### Biaxial strain in the (001) plane needed for a target minimum direct gap in MgGeO3 (Pnma)

Target: a minimum direct gap of 2.99 eV for MgGeO3 (Pnma), within 0.01 eV. Setting varied: biaxial strain in the (001) plane. Method: PBEsol in ABINIT 10.8.3. The data set covers -0.5, 0, +0.5 and +1 % and no other settings.

We start at 0 %. This gives 3.11 eV. Too high. A single run gives no direction, so we try −0.5 %. The result is 3.18 eV. A straight line through the last two runs reaches the target at about +0.86 %. The nearest available setting is +1 %. It gives 2.99 eV. The result is within the tolerance, so no further run is needed.